The question is at what pressure the lattice parameter a of Al2BAsN4 (Cm) equals 10.8714 Å, give or take 0.0070 Å. Each run is a PBEsol calculation in VASP 6.6.1. The available settings are 0, 2, 4 and 6 GPa, and no others.

The first run, at 0 GPa, gives 10.9176 Å. We are too high at the moment. Since pressure usually shortens the lattice parameters, 2 GPa is the sensible next step. It comes out at 10.8669 Å. That matches 10.8714 Å within the tolerance, so no more runs are needed.